The aim is to find, among 14 sheets that contain hafnium, one with an ionisation energy of 5.58 eV (tolerance 0.04 eV). Candidates are calculated one by one using PBE in GPAW.

The table below lists the mean nearest-neighbour distance of each candidate, taken from earlier calculations.

```
candidate    mean nearest-neighbour distance (Å)
HfSe2                                      2.689
ZrHf3Se8                                   2.688
HfTiSe2S2                                  2.519
Zr2Hf2Se5S3                                2.609
HfSnS4                                     2.565
ZrHfTiS6                                   2.481
ZrHf2SeS5                                  2.568
HfBrN                                      2.347
Hf2TiSeS5                                  2.504
Hf6TeSe10S                                 2.665
Hf3Te2SeS3                                 2.647
ZrHf3S8                                    2.557
ZrHfSeS3                                   2.580
Hf3TeSe2S3                                 2.622
```

The choice was guided by earlier results for sheets that contain hafnium: where the mean nearest-neighbour distance is larger, the ionisation energy is mostly lower.

First candidate: ZrHf3S8, 6.43 eV. Too high. Moving to a larger mean nearest-neighbour distance, the search takes HfSe2, at 2.689 Å, which returns 5.58 eV. As this is close enough to the target of 5.58 eV, no further crystals were examined.